The task is to find, among 12 crystals of two elements, one with a bulk modulus of 209 GPa ± 6 GPa. Candidates are calculated one after another with PBE in Quantum ESPRESSO. For each candidate, the table lists the volume per atom obtained in earlier calculations.

| candidate | structure | volume per atom (Å³) |
|---|---|---|
| NiPd3 | Cu3Au type | 14.367 |
| Ag3Bi | Cu3Au type | 21.071 |
| FeIr3 | Cu3Au type | 14.003 |
| RuSb2 | Pnnm | 21.882 |
| InBi | P4/nmm | 31.040 |
| WSn2 | P6_422 | 19.970 |
| ZnAu3 | Cu3Au type | 17.125 |
| SiGe | NiAs type | 18.369 |
| Si7Sn | P-43m | 22.056 |
| AlRu | CsCl type | 13.544 |
| WSe3 | ReO3 type | 30.136 |
| CaPd | CsCl type | 22.051 |

A guide for the search comes from earlier results for crystals of two elements. Within this group, a larger volume per atom mostly goes with a lower bulk modulus. Starting with WSn2, the calculated bulk modulus is 129 GPa. The value is too low, so the search turns to a smaller volume per atom: AlRu, at 13.544 Å³, gives 205 GPa. That is within the tolerance, so this is the crystal the search was meant to find.